For Al2CuPt (P2/m), we vary the biaxial strain in the (001) plane until the in-plane stress matches 3.2 GPa within 0.8 GPa. All runs use MACE-MPA-0 in MACE 0.3.16. The available settings are limited to -3, -1.5, +1.5 and +3 %.

Our starting point is -1.5 %, with a result of -4.4 GPa.

The current value is too low. Since more stretching needs more tensile stress, the next run uses +1.5 % and gives 3.5 GPa.

The result meets the target of 3.2 GPa within the tolerance, so the search stops after two runs.